Target volume per atom for Al5InSb6 (P31m): search over the biaxial strain in the (10-10) plane

The volume per atom of Al5InSb6 (P31m) is to be brought to 30.0 Å³, within 0.1 Å³, by choice of the biaxial strain in the (10-10) plane. Runs at several settings are calculated with AM05 in SIESTA. Runs may be carried out at -2.4, -1.2, 0, +1.2 and +2.4 %, and at no other settings.

At +1.2 %, a value of 31.0 Å³ is found in the first run. Because stretching a crystal usually gives it more volume, a value that is too high indicates on which side the next setting should lie. The setting -1.2 % was taken and yielded 30.0 Å³. Since the tolerance is satisfied, the search stops at this point, after two runs.